Biaxial strain in the (10-10) plane needed for the target volume per atom of ZnO (wurtzite)

The task is to find the biaxial strain in the (10-10) plane giving ZnO (wurtzite) a volume per atom of 11.897 Å³, to within 0.020 Å³. Runs are done with PBEsol in Quantum ESPRESSO. At present, runs can be done only at -2.4, -1.2, 0, +1.2 and +2.4 %.

Starting at 0 % gives 11.790 Å³. So far the result is too low, and stretching a crystal usually gives it more volume. The search therefore moves to +1.2 %, giving 11.907 Å³. This is within tolerance of the target, so the search ends.